Calculations with PBEsol in VASP serve to establish the biaxial strain in the (100) plane at which Ti2NbVO8 (Pmmm) attains a strain normal to the plane of -1.3 %, within 0.2 %. The available runs are restricted to the settings -2, -1, +1 and +2 %.

The initial run is made at +1 % and gives -0.7 %.

As the current value is too high and a crystal that is stretched in a plane usually gets thinner across it, the search moves to +2 %. The result there is -1.4 %. This meets the target within the tolerance, and the search is concluded.